We sought which of 15 crystals that contain molybdenum has a maximum zone-centre phonon frequency without LO shift of 579.3 cm⁻¹, within 20.0 cm⁻¹, calculating the maximum zone-centre phonon frequency without LO shift one candidate at a time with PBE in CP2K.

Table entries below give the mean nearest-neighbour distance of each candidate as known from earlier calculations.

```
candidate          mean nearest-neighbour distance (Å)
NbMo3 (Cmmm)                                    2.7283
TiMoN2 (P-6m2)                                  2.1564
AlNi2Mo (Heusler)                               2.5593
WMo2 (P-3m1)                                    2.7427
Co2RuMo (P4/mmm)                                2.5971
MoN (wurtzite)                                  1.9924
VMoSi2 (Pmmm)                                   2.5178
ReWMoSe9 (P3m1)                                 2.3287
NbMoGe4 (P4/mmm)                                2.7458
TaMo3C4 (Pm-3m)                                 2.2016
Rb2MoCl6 (Fm-3m)                                2.6706
TaNbMo2 (Heusler)                               2.8011
TiMoSe4 (Imma)                                  2.5690
WMo (CsCl type)                                 2.7470
MoN2 (P6_3/mmc)                                 1.6254
```

For crystals that contain molybdenum, earlier results indicate that the maximum zone-centre phonon frequency without LO shift is mostly lower where the mean nearest-neighbour distance is larger. We use this to guide the choice. We began with TiMoSe4, whose maximum zone-centre phonon frequency without LO shift comes out as 277.8 cm⁻¹. The value lies below the target, and the next candidate, TiMoN2, has a smaller mean nearest-neighbour distance of 2.1564 Å. It yields 582.5 cm⁻¹. The search therefore ends with this crystal, which is the one that was sought.